# Finding the biaxial strain in the (001) plane that gives ZnPbP2 (I-42d) the wanted mean nearest-neighbour distance

We want the biaxial strain in the (001) plane at which ZnPbP2 (I-42d) has a mean nearest-neighbour distance of 2.4146 Å, to within 0.0010 Å. To find it we run LDA in CP2K 2026.2 at several settings. Calculations can be done at 0, +1, +2 and +3 %, and at no other setting.

The first run, at 0 %, gives 2.3971 Å. The value so far is too low. Since stretching a crystal usually moves its atoms apart, the next setting to try is +2 %, which gives 2.4141 Å. That is close enough to 2.4146 Å to count, so the search ends after two runs.